**Finding the pressure at which MgPbS2 (P3m1) reaches a set effective hole mass**

Question: at which pressure does the effective hole mass of MgPbS2 (P3m1) reach 0.564 mₑ, within 0.010 mₑ? I answer it with AM05 calculations in SIESTA. My calculations are restricted to 0, 2, 4 and 8 GPa, so the answer has to come from those runs.

Run 1, at 0 GPa, gives 0.650 mₑ. The first run already sat at an end of the available settings and gave a value that is too high. Only one direction is left to try. I took 2 GPa, which gives 0.615 mₑ. From a straight line through the last two runs the target should lie at about 4.9 GPa. At 4 GPa, the closest I can use, I get 0.586 mₑ. The value moved toward the target without reaching it, so I continue to 8 GPa and get 0.526 mₑ. Neither 4 GPa nor 8 GPa gets within the tolerance of the target, although 0.564 mₑ lies between their results and no setting lies between them. I record 4 GPa as closest, at 0.586 mₑ. By linear interpolation, 0.564 mₑ would be reached at about 5.5 GPa.

The table below gives every run in the order it was made.

```
pressure (GPa)  hole mass (mₑ)
0                        0.650
2                        0.615
4                        0.586
8                        0.526
```